Calculations with PBE in GPAW, one candidate at a time, are used to find which of 14 crystals that contain vanadium has a mean nearest-neighbour distance of 2.336 Å, within 0.030 Å.

To guide the search, we use the mean atomic mass of each candidate, which is already available:

```
candidate         mean atomic mass (u)
VB (Cmcm)                         30.9
VMo3N4 (P-3m1)                    49.4
TaVO5 (Cmcm)                      44.6
VAu2CS (P-6m2)                    97.8
NbVAs4 (Cm)                       73.9
V2Se8I (I422)                     78.2
NbVO4 (I-4m2)                     34.6
V3Si (Pm-3n)                      45.2
V2Pd4Si3 (Amm2)                   68.0
Ti2VWSi8 (C222)                   46.3
Nb4VC2N3 (P-6m2)                  48.9
TiVSi2Ge2 (F222)                  50.0
VWB4 (P-6m2)                      46.3
VMoSe5 (I4mm)                     77.4
```

Earlier calculations on crystals that contain vanadium show that the mean nearest-neighbour distance mostly increases with the mean atomic mass. This rule, which we apply only to crystals that contain vanadium, guides the choice. For the first candidate, VWB4, we obtain a mean nearest-neighbour distance of 1.907 Å. The value falls short, which points to a crystal with a higher mean atomic mass. For VMoSe5 (mean atomic mass 77.4 u) the calculation yields 2.344 Å. After two runs, VMoSe5 reaches 2.344 Å, which meets the target.